**Tuning the lattice parameter c of Ti7C2N5 (C2/m) by pressure**

This search determines the pressure that gives Ti7C2N5 (C2/m) a lattice parameter c of 8.9509 Å within 0.0100 Å. Each run is a GFN1-xTB calculation in tblite. Results can be obtained for 0, 4, 8 and 12 GPa, and for no setting in between or beyond.

The initial run is at 0 GPa. It gives 8.9808 Å.

So far the result is too high. It is known that pressure usually shortens the lattice parameters. This points to 4 GPa as the next setting, and it gives 8.9321 Å.

None of the available settings reaches 8.9509 Å within the tolerance. The target lies between the results of the adjacent settings 0 GPa and 4 GPa, and 4 GPa is the closer of the two at 8.9321 Å. Linear interpolation gives an estimate of about 2.5 GPa.